## Screening crystals that contain gallium for a target minimum direct gap

The task is to find, among 11 crystals that contain gallium, a crystal whose minimum direct gap is 0.4 eV to within 0.1 eV. The minimum direct gap is computed with PBEsol in SIESTA, one crystal after another. The table below lists the formation energy for each candidate, taken from earlier calculations.

| candidate | formation energy (eV/atom) |
|---|---|
| GaN (wurtzite) | -0.751 |
| ZnGa2Te4 (I-4) | -0.314 |
| Zr2GaAuO6 (Pmm2) | -2.241 |
| GaCd2AgS4 (Pmn2_1) | -0.590 |
| Ga6InN7 (R-3m) | -0.268 |
| AlGaInSb3 (Pmm2) | -0.101 |
| Ga2Se3 (Cc) | -0.586 |
| Mg2GaAgS4 (Pmn2_1) | -0.999 |
| GaInCu2S4 (I-4) | -0.615 |
| LaY2GaO6 (P3m1) | -3.058 |
| YGa2InN4 (I-4m2) | -0.659 |

What we know from crystals that contain gallium is that a higher formation energy tends to come with a smaller minimum direct gap. The choice of candidates follows from this.

Our first candidate, Mg2GaAgS4, gives 2.2 eV. The value exceeds the target. Next is AlGaInSb3, with a higher formation energy, namely -0.101 eV/atom. The calculation gives 0.2 eV. Drawing a straight line through the last two results, we expect the target at a formation energy of roughly -0.191 eV/atom. We take Ga6InN7 (-0.268 eV/atom) and obtain 0.7 eV. At this point the search has to stop. We were aiming for 0.4 eV, and the rule we followed, together with what the calculations gave, narrows the formation energy to between -0.268 eV/atom and -0.101 eV/atom. No untried candidate sits in that interval. Of all three runs, the one for AlGaInSb3 came nearest, at 0.2 eV.